The question is at which number of layers the band gap of InS (P6_3/mmc) reaches 1.246 eV, within 0.040 eV. I answered it with LDA calculations in CP2K 2026.2. All geometries had been relaxed with PBE+D3(BJ) before I ran these calculations. Runs are only possible at 1, 2, 3 and 4 layers, so I'll stick to those.

I started at 4 layers and got 0.865 eV. A run at one limit of the range gave a value that is too low. The search can only move inward from there. Next comes 2 layers, with a result of 1.219 eV. This is close enough to 1.246 eV, so no further runs were needed.